We looked for the strain along [100] under uniaxial stress that brings the mean nearest-neighbour distance of Zn3HgSe2S2 (Cm) to 2.4132 Å (tolerance 0.0006 Å), calculating with Stillinger-Weber in LAMMPS. Calculations can only be run at the following settings: -1.5, -0.75, 0, +0.75 and +1.5 %.

A first calculation at 0 % yields 2.4087 Å. Stretching a crystal usually moves its atoms apart, as is well established. With the value too low, the search moves to +1.5 % and obtains 2.4146 Å. Since 0 % and +1.5 % bracket the target, the next run is at +0.75 %, which gives 2.4116 Å. No setting meets the tolerance. The target of 2.4132 Å lies between the results for the neighbouring settings +0.75 % and +1.5 %, but neither is close enough. The closer is +1.5 %, at 2.4146 Å. A straight line between the two results reaches the target at about +1.15 %.